At which pressure does the lattice parameter c of LaMgScO4 (I4mm) reach 11.7883 Å? A deviation of 0.0090 Å is allowed. The runs use MACE-MPA-0+D3(BJ) in MACE. The settings at which a calculation may be performed are restricted to 0, 2, 4 and 8 GPa.

At 2 GPa, the first run yields 11.7386 Å. So far the result was too low. It is known that pressure usually shortens the lattice parameters. That pointed to 0 GPa as the next setting. The run gave 11.7892 Å. At 0 GPa the value is 11.7892 Å. That is within the tolerance. The search is done after two runs.